The question is what pressure brings the minimum direct gap of HfPbSO2 (P4/mmm) to 1.362 eV, give or take 0.009 eV. It is settled by LDA calculations in FLEUR MaX-R8.1. Before these calculations, each structure was relaxed using PBE. The available settings are 0, 3, 6, 9 and 12 GPa, and no others.

The first run, at 0 GPa, gives 1.411 eV. The first run used the setting at one end of the range, and its value was too high. Only settings on one side remain, so 6 GPa is next. It gives 1.318 eV.

A straight line through the last two runs reaches the target at about 3.2 GPa. The nearest available setting, 3 GPa, gives 1.365 eV. That meets the target of 1.362 eV within the tolerance, so no further runs are needed.